For Y2PTe2S (P-3m1), I searched for the pressure that sets its lattice parameter c to 10.9465 Å, within 0.0050 Å, using r2SCAN in VASP 6.6.1. I could only run the calculations at 0, 2, 4 and 8 GPa, so the answer has to come from those settings.

I started at 8 GPa and got 10.8658 Å.

So far the value was too low. It is well established that pressure usually shortens the lattice parameters, so the next setting to try was 2 GPa, and it gave 10.9440 Å. That is close enough to the target of 10.9465 Å, so the search ends after two runs.